### Finding the biaxial strain in the (001) plane that gives WMoO6 (P4mm) a chosen mean nearest-neighbour distance

The aim is to find the biaxial strain in the (001) plane at which the mean nearest-neighbour distance of WMoO6 (P4mm) reaches 1.797 Å, within 0.001 Å. Calculations with PBEsol in GPAW 26.7.0 answer this. Each calculation must use one of the settings -2.4, -1.6, -0.8 and 0 %. Settings outside this list are not available.

The initial setting is 0 %. It gives 1.805 Å. It is known that stretching a crystal usually moves its atoms apart. With the current value too high, this fixes the side on which the next setting lies. The run at -1.6 % gave 1.791 Å. A linear estimate puts the target at roughly -0.91 %. The nearest setting, -0.8 %, gives 1.798 Å. This result lies within the tolerance, so the search ends here.